Goal: a longitudinal speed of sound of 3.353 km/s, within 0.200 km/s, among 14 crystals of four elements. Method: PET-MAD-S 1.6 in UPET 0.3.1, applied to one candidate after another.

For each candidate, earlier calculations provide the volume per atom. These values are collected below.

```json
[
  {"candidate": "K4BeAsP (R3m)", "volume per atom (Å³)": 32.89},
  {"candidate": "SrLa2P2Cl2 (Cc)", "volume per atom (Å³)": 26.79},
  {"candidate": "CuAgAu2Sn2 (Immm)", "volume per atom (Å³)": 19.29},
  {"candidate": "ScAl3In4N8 (Cm)", "volume per atom (Å³)": 13.31},
  {"candidate": "Ti4Ru2C3N3 (Pm)", "volume per atom (Å³)": 10.05},
  {"candidate": "YSc2In2N5 (Imm2)", "volume per atom (Å³)": 12.53},
  {"candidate": "AgIrRuMo (P3m1)", "volume per atom (Å³)": 14.98},
  {"candidate": "MgZnPbS3 (P3m1)", "volume per atom (Å³)": 19.94},
  {"candidate": "Cd4HgTe4S (Imm2)", "volume per atom (Å³)": 33.15},
  {"candidate": "AlGa3In2N6 (P31m)", "volume per atom (Å³)": 12.49},
  {"candidate": "Sn2Pb2Te3Se (C2/m)", "volume per atom (Å³)": 32.51},
  {"candidate": "BaSr2Pt3Sb3 (R32)", "volume per atom (Å³)": 28.13},
  {"candidate": "MgSnPbSe3 (P3m1)", "volume per atom (Å³)": 25.84},
  {"candidate": "AlGa3TlP5 (R3m)", "volume per atom (Å³)": 21.66}
]
```

For crystals of four elements, volume per atom and longitudinal speed of sound tend to move in opposite directions. A larger volume per atom mostly means a lower longitudinal speed of sound. This trend steers the search.

1. First candidate: Sn2Pb2Te3Se, with a longitudinal speed of sound of 3.112 km/s.
2. We are below the target. We pick a crystal with a smaller volume per atom. That is BaSr2Pt3Sb3, with 28.13 Å³, and it gives 3.331 km/s.

This is the crystal we wanted. No further candidates are needed.